# Search over thickness of a film with (001) faces for a chosen band gap of BaF2 (Pnma)

This section looks for the thickness of a film with (001) faces that gives BaF2 (Pnma) a band gap of 7.316 eV, within 0.007 eV. All runs use HSE03 in the unnamed code. The crystal structures had been relaxed with PBE before these calculations. Calculations are available only at 4, 8, 12 and 16 Å.

Run 1 is at 8 Å and gives 7.378 eV.

This value is too high. One run does not show which way to go. A second run is therefore made at 16 Å. It gives 7.296 eV.

Between 8 Å and 16 Å the value passes the target. The next run is placed at 12 Å. It gives 7.313 eV.

The tolerance is met. The search took three runs in total.

The runs described above are listed below in the order in which they were made.

```
thickness (Å)	band gap (eV)
8	7.378
16	7.296
12	7.313
```